Search over pressure for a prescribed volume per atom of C (diamond)

The question addressed here is which pressure gives C (diamond) a volume per atom of 5.55 Å³, with a tolerance of 0.01 Å³. The answer is obtained from PBE calculations in ABINIT 10.8.3. Calculations are available only at the following settings: 0, 4, 8, 12 and 16 GPa.

At 0 GPa, the starting point, the calculation returns 5.70 Å³. At this stage the result is too high. It is known that pressure lowers the volume per atom. The search therefore moves to 4 GPa, where the calculated value is 5.65 Å³. Fitting a straight line to the two most recent runs gives an estimate of about 12.0 GPa. The nearest setting that can be used is 12 GPa, where the result is 5.55 Å³. This is sufficiently close to 5.55 Å³, and the search concludes at this point.